For Si2N2O (Cmc2_1), the question is which biaxial strain in the (001) plane gives a minimum direct gap of 4.92 eV within 0.03 eV. It is answered with PBEsol calculations, run in GPAW 26.7.0. Calculations can be run only at the settings 0, +1, +2 and +3 %, so the answer has to be taken from among these values.

The result of the first run, at 0 %, is 4.97 eV. The search began at the edge of the available settings, where the result came out too high. This leaves one direction open, and the run with +1 % gives 4.83 eV. Between 0 % and +1 %, two neighbouring settings, the result passes the target of 4.92 eV, yet neither run lands within the tolerance. The best available setting is 0 %, which gives 4.97 eV. Joining the two results with a straight line suggests about +0.4 %.